In this section, the biaxial strain in the (110) plane was sought at which the volume per atom of TiN (rock salt) reached 9.679 Å³ to within 0.010 Å³. The runs were made with PBE in VASP 6.6.1. No settings other than -0.5, 0, +0.5 and +1 % could be used for the runs.

The value obtained in the first run, at 0 %, was 9.609 Å³.

So far the result had been too low. It is known that stretching a crystal usually gives it more volume. The search therefore moved to +1 %, and this gave 9.743 Å³.

A linear estimate from the last two runs placed the target near +0.52 %. The run was made at the nearest available setting, +0.5 %, and gave 9.675 Å³.

This lay within the tolerance of the target, and the search ended there after three runs.